**Finding the pressure at which ZnSe (zinc blende) reaches a target lattice thermal conductivity at 300 K**

The target for ZnSe (zinc blende) is a lattice thermal conductivity at 300 K of 17.50 W/(m K), within 0.10 W/(m K). The setting to find is the pressure, and PET-OMat-S calculations in UPET are used for it. Keep in mind that runs are restricted to 0, 0.5, 1, 1.5 and 2 GPa.

A first run at 0 GPa comes out at 15.96 W/(m K). Too low on the first run, at the edge of the range. Only one direction is left to search. With 0.5 GPa, the result is 16.75 W/(m K).

A straight line through the last two runs reaches the target at about 0.97 GPa. The nearest available setting is 1 GPa, which gives 17.48 W/(m K). That matches 17.50 W/(m K) within the tolerance, so no more runs are needed.